We search 11 crystals that contain cadmium for one with a formation energy of -0.3457 eV/atom, give or take 0.0300 eV/atom, running PBE in the unnamed plane-wave code for one candidate at a time. For each candidate, the volume per atom is already known from earlier calculations. The table collects these values.

| candidate | structure | volume per atom (Å³) |
|---|---|---|
| Cd3As2 | Pn-3m | 26.98 |
| ZnCdPbO4 | Pmma | 14.13 |
| CdHg3Te4 | P-43m | 36.67 |
| CdHgTeSe | R3m | 33.26 |
| CdPb2TeSe2 | Immm | 29.50 |
| Cd3TeS2 | I-4m2 | 29.15 |
| CdSnTeS | R3m | 26.85 |
| MgZn2Cd2S5 | R3m | 23.03 |
| Cd4Sn2TeSeS4 | Amm2 | 24.54 |
| La4CdS6O | P6_3mc | 22.85 |
| ZnCd3SeS3 | Amm2 | 25.35 |

For crystals that contain cadmium, earlier results link a larger volume per atom to a higher formation energy in most cases. That guides which candidate comes next. We start with CdHg3Te4 and get -0.2396 eV/atom. Above target, so a smaller volume per atom is next: CdPb2TeSe2 (29.50 Å³) gives -0.4559 eV/atom. A straight line through the last two results puts the target at a volume per atom of about 33.15 Å³. Of the candidates left, CdHgTeSe comes nearest (33.26 Å³) and gives -0.3616 eV/atom. This crystal fits -0.3457 eV/atom, so the search closes after three runs.